Selecting a crystal with a prescribed effective hole mass from crystals of space group I-4m2

Which of 10 crystals of space group I-4m2 has an effective hole mass of 2.085 mₑ, within 0.090 mₑ? The effective hole mass is calculated with LDA in VASP 6.6.1 for one candidate at a time. The band gap of the candidates, as obtained in earlier calculations, is summarised in the following table.

| candidate | band gap (eV) |
|---|---|
| LuScNb2O8 | 3.541 |
| SnSiO4 | 2.125 |
| YScAl2N4 | 0.860 |
| ScTaSi2O8 | 3.704 |
| TaNbAl2O8 | 3.338 |
| Th2SiGeO8 | 4.411 |
| Zn4CdSe5 | 0.994 |
| Zn5TeS4 | 1.050 |
| Mg2CdHg2Se5 | 0.373 |
| Ga5As3P2 | 1.001 |

The choice of candidates is guided by earlier results for crystals of space group I-4m2, in which a larger band gap mostly coincides with a larger effective hole mass.

1. The first candidate is ScTaSi2O8, with an effective hole mass of 2.407 mₑ.
2. This result is too high, so the next candidate has a smaller band gap: TaNbAl2O8, with 3.338 eV. It gives 2.101 mₑ.

This is the crystal that was looked for, and the search ends.